Among 8 crystals that contain gallium, we look for one that reaches a minimum direct gap of 3.620 eV, within 0.100 eV, calculating each candidate with SCAN in GPAW. A relaxation with PBE precedes these calculations and supplies the structures. Each candidate comes with a known mean atomic mass, as listed below:

| candidate | mean atomic mass (u) |
|---|---|
| Al2GaN3 (P3m1) | 27.62 |
| GaIn2P3 (P3m1) | 65.38 |
| Al2GaSb2As (Pm) | 73.69 |
| ScAlGa2O6 (Cm) | 30.74 |
| ZnGa2O4 (spinel) | 38.40 |
| ScGaN2 (R-3m) | 35.67 |
| Al2GaP3 (P3m1) | 36.10 |
| GaP (R-3m) | 50.35 |

To choose among the candidates, the search uses what earlier results show for crystals that contain gallium, namely that a higher mean atomic mass mostly comes with a smaller minimum direct gap.

1. A first calculation for ScAlGa2O6 yields 3.732 eV.
2. This is too high, so the next candidate has a higher mean atomic mass: Al2GaP3, with 36.10 u. It gives 2.401 eV.
3. This is too low, so the next candidate has a lower mean atomic mass: ScGaN2, with 35.67 u. It gives 3.097 eV.

The results collected so far and the rule behind the search point to a mean atomic mass between 30.74 u and 35.67 u. The untried candidates do not reach into this window, so the search closes without a find. Of the crystals computed, ScAlGa2O6 comes closest, with 3.732 eV.